At which biaxial strain in the (0001) plane does WTeSe (P3m1) have a volume per atom of 22.11 Å³, within 0.06 Å³? We answer this question with rev-vdW-DF2 calculations in VASP 6.6.1. Our runs are limited to the settings -3.6, -2.4, -1.2 and 0 %.

We begin with a run at -3.6 %, which gives 21.67 Å³. The current value is too low, and stretching a crystal usually gives it more volume. The next setting is therefore -1.2 %. It returns 22.49 Å³. From a linear estimate based on the last two runs, we expect the target near -2.3 %. We run at -2.4 %, the closest available setting, and obtain 22.09 Å³. This meets the target of 22.11 Å³ within the tolerance, and the search finishes after three runs.